# Screening crystals of space group Pmmm for a target maximum zone-centre phonon frequency without LO shift

Using PBE in the unnamed code, we calculate the maximum zone-centre phonon frequency without LO shift of one candidate after another from 10 crystals of space group Pmmm until one comes within 20.0 cm⁻¹ of 831.2 cm⁻¹.

Earlier calculations give the volume per atom for every candidate, as set out in the following table.

```json
[
  {"candidate": "ZrHfSn2O8", "volume per atom (Å³)": 12.8},
  {"candidate": "NbVSi2", "volume per atom (Å³)": 14.5},
  {"candidate": "HfTi2VO8", "volume per atom (Å³)": 11.1},
  {"candidate": "TiAl3Ru2", "volume per atom (Å³)": 14.5},
  {"candidate": "SiGe2SnO8", "volume per atom (Å³)": 10.1},
  {"candidate": "TaCoSi2", "volume per atom (Å³)": 13.4},
  {"candidate": "ZrHfSi2O8", "volume per atom (Å³)": 10.8},
  {"candidate": "Ti2Pb2N3F3", "volume per atom (Å³)": 13.5},
  {"candidate": "TaGaB4", "volume per atom (Å³)": 9.3},
  {"candidate": "Mn2AlGa", "volume per atom (Å³)": 13.3}
]
```

Within crystals of space group Pmmm, earlier calculations suggest that a larger volume per atom usually comes with a lower maximum zone-centre phonon frequency without LO shift. That tendency guides which candidate is tried next.

The search begins with ZrHfSn2O8, for which the calculation gives 751.0 cm⁻¹. That is too low, so the next candidate is a crystal with a smaller volume per atom: HfTi2VO8, whose volume per atom is 11.1 Å³. It gives 818.3 cm⁻¹. The result fits the target, so this is the crystal in question. In all, two runs were made.